## Search among crystals that contain iron for a given transverse speed of sound

Using PET-OMat-S in UPET 0.3.1, candidates from 13 crystals that contain iron are calculated in turn to find a transverse speed of sound of 3.347 km/s, within 0.080 km/s.

Known volume per atom of the candidates, taken from earlier calculations:

\begin{tabular}{lrr}
\hline
candidate & structure & volume per atom (Å³) \\
\hline
Sc2AlFeO6 & R-3 & 10.71 \\
Fe3NiSb7As & Pm & 20.09 \\
Mn2Fe5Co & C2/m & 11.28 \\
FeCo2Pd2 & R3m & 13.04 \\
FeCoNi2B4 & Pmm2 & 7.93 \\
CdFeCoSb2P6O24 & R3 & 13.08 \\
Fe2Ni4Pt3 & C2/m & 12.78 \\
Fe12SnPbBi2 & P-6m2 & 15.09 \\
Mn6FePtN2 & P4/mmm & 11.52 \\
MnFeNi3Pt3 & P-4m2 & 13.20 \\
SrLaFe2O5 & P4/mmm & 13.64 \\
FeNiAs4 & R-3m & 16.16 \\
Fe2CoNi5 & Pmmm & 11.00 \\
\hline
\end{tabular}

The choice follows earlier results for crystals that contain iron: those with a larger volume per atom mostly have a lower transverse speed of sound.

1. FeNiAs4 is calculated first and gives 2.167 km/s.
2. To raise the result, the next crystal has a smaller volume per atom: Mn2Fe5Co, at 11.28 Å³. Its calculation gives 3.175 km/s.
3. Following a straight line through the last two results, a volume per atom of about 10.45 Å³ should fit. Sc2AlFeO6, with 10.71 Å³, is the nearest remaining and gives 4.511 km/s.
4. That is too high, so the next candidate should have a larger volume per atom: Fe2CoNi5, with 11.00 Å³, which gives 3.299 km/s.

The search ends here, with this crystal as the answer.